# Step by step: setting the strain normal to the plane of NiWO4 (P2/c) with the biaxial strain in the (001) plane

Our goal is a strain normal to the plane of 1.211 % for NiWO4 (P2/c), within 0.100 %, and the setting we can change is the biaxial strain in the (001) plane. We find it by running r2SCAN calculations in VASP 6.6.1. It helps to know from the start that runs are possible only at -1.5, -0.75, +0.75 and +1.5 % and at no setting in between.

The first run, at -0.75 %, gives 0.565 %.

At this point the result is too low. Here a basic fact helps us: a crystal that is stretched in a plane usually gets thinner across it. Following it, we choose -1.5 % for the next run and obtain 1.155 %. Because this is within the tolerance, the search is finished after two runs.